## Finding the pressure that gives CsCrP2Se7 (C2) a target density

The target is a density of 4.29 g/cm³ for CsCrP2Se7 (C2), with a tolerance of 0.03 g/cm³. We vary the pressure and compute each setting with PBE in CP2K 2026.2. The setup permits runs at 0, 0.5, 1, 1.5 and 2 GPa. No intermediate or further settings enter the calculation.

We begin with a run at 0 GPa. It gives 3.74 g/cm³. The current value is too low. Since pressure raises the density, the search moves to 0.5 GPa, which gives 3.92 g/cm³. A linear estimate from the last two runs places the target near 1.53 GPa. We run at 1.5 GPa, the closest setting available, and obtain 4.19 g/cm³. A straight line through the two latest runs points to about 1.87 GPa. The closest available setting, 2 GPa, returns 4.29 g/cm³. The value falls within the tolerance. We stop the search.